Calculations with PBEsol in Quantum ESPRESSO are used to determine the strain along [1-100] under uniaxial stress at which FeCO3 (R-3c) attains a volume per atom of 9.405 Å³, to within 0.005 Å³. Only the settings -3, -1.5, 0, +1.5 and +3 % are open to calculation, which means that the value in question has to be located within this fixed set.

At 0 %, the starting point, the result is 9.394 Å³.

It is known that stretching a crystal usually gives it more volume. With the current value too low, this fixes the side on which the search must continue, and the run with +3 % returned 9.453 Å³.

Because the target lies between what 0 % and +3 % give, a run at the intermediate setting +1.5 % follows, with the result 9.421 Å³.

The search ends without a setting that meets the tolerance. The neighbouring settings 0 % and +1.5 % give results on either side of 9.405 Å³, but neither lies close enough to it. The nearer of the two is 0 %, with 9.394 Å³, and a straight line between the two results reaches 9.405 Å³ at about +0.6 %.